### The formation energy across crystals of space group Cmmm that contain silicon and the search for a target value

We search 9 crystals of space group Cmmm that contain silicon for a formation energy of -0.19 eV/atom. The tolerance is 0.01 eV/atom. Candidates are calculated one at a time with PBE in VASP.

Previous calculations already give one property for each candidate. That property is the volume per atom. The table shows it.

```json
[
  {"candidate": "VSi", "volume per atom (Å³)": 13.0},
  {"candidate": "HfNbSi2", "volume per atom (Å³)": 16.7},
  {"candidate": "VMoSi4", "volume per atom (Å³)": 13.3},
  {"candidate": "SiGeS2O2", "volume per atom (Å³)": 13.5},
  {"candidate": "Zr3Co2Si7", "volume per atom (Å³)": 15.0},
  {"candidate": "Lu2Mn3Si6", "volume per atom (Å³)": 16.0},
  {"candidate": "NdCoSi4", "volume per atom (Å³)": 17.8},
  {"candidate": "TiVSi2", "volume per atom (Å³)": 13.8},
  {"candidate": "HfVSi2", "volume per atom (Å³)": 15.2}
]
```

The trend holds within crystals of space group Cmmm that contain silicon. Earlier results link a larger volume per atom to a higher formation energy in most cases. So the volume per atom guides the choice.

The first candidate is HfVSi2. Its formation energy comes out as -0.31 eV/atom.

Below the target, so we move to a larger volume per atom. HfNbSi2 (16.7 Å³) yields -0.38 eV/atom.

The result for HfNbSi2 moved away from the target, against the rule of thumb. So the volume per atom is not all that counts. The search continues. We are below the target. We pick a crystal with a larger volume per atom. That is NdCoSi4, with 17.8 Å³, and it gives -0.18 eV/atom.

This is the crystal we were looking for. Its result matches the target, -0.19 eV/atom.